The aim of this search is to find the biaxial strain in the (111) plane at which the density of Y3ScCu4 (Im-3m) reaches 5.962 g/cm³, within 0.007 g/cm³. The question is answered with r2SCAN calculations in the unnamed code. Only the settings -1, -0.5, 0, +0.5 and +1 % are available for the runs.

As a starting point, a run at +1 % yields 5.853 g/cm³.

So far the value is too low. Since stretching a crystal usually lowers its density, the next setting should lie on the side that corrects this, and +0.5 % was chosen. It gave 5.889 g/cm³.

A linear estimate from the last two points puts the target at roughly -0.51 %. The next run is therefore made at -0.5 %, the nearest available setting, and gives 5.960 g/cm³.

This result lies close enough to the target, so no further runs are needed.